For LaNi5 (P6/mmm), the biaxial strain in the (0001) plane giving a density of 8.35 g/cm³ within 0.01 g/cm³ is sought through CHGNet 0.3.0 calculations in the chgnet package. Runs are available at -1, -0.5, 0, +0.5 and +1 % and at no intermediate values.

The first run, at +0.5 %, gives 8.39 g/cm³.

At this stage the result is too high. It is known that stretching a crystal usually lowers its density. The search therefore moves to +1 %, which yields 8.35 g/cm³.

The result agrees with the target of 8.35 g/cm³ within the tolerance, and the search is complete.